Finding a target minimum direct gap within crystals of three elements

Which of 11 crystals of three elements has a minimum direct gap of 1.426 eV, within 0.090 eV? I calculate the minimum direct gap with LDA in SIESTA, one candidate at a time. All structures come from an earlier relaxation with rev-vdW-DF2.

I already have the mean atomic mass for every candidate, as listed here.

```
candidate	structure	mean atomic mass (u)
AlB5As6	Pm	44.2
GeSb2Se4	R3m	90.3
WMoO6	P2_1/m	47.0
GeSnO2	P2_1/m	55.8
MgSnO2	Cm	43.8
ScB5N6	Cm	15.3
ScB7N8	Cmm2	14.5
HfPtS4	P2/m	83.6
GaAlN2	Pmma	31.2
GaTlO2	P4mm	76.5
BaSnF4	P4/nmm	55.3
```

Among crystals of three elements, those with a higher mean atomic mass have mostly shown a smaller minimum direct gap in earlier results. I relied on this when selecting candidates. For GeSb2Se4, the first candidate, I get 0.328 eV. The result is too low. I move to a lower mean atomic mass and try GeSnO2 (55.8 u), which gives 1.953 eV. Since the value is above the target, I choose GaTlO2, whose mean atomic mass is higher at 76.5 u. Its result is 1.364 eV. With this result, the search is complete. This is the crystal I was after.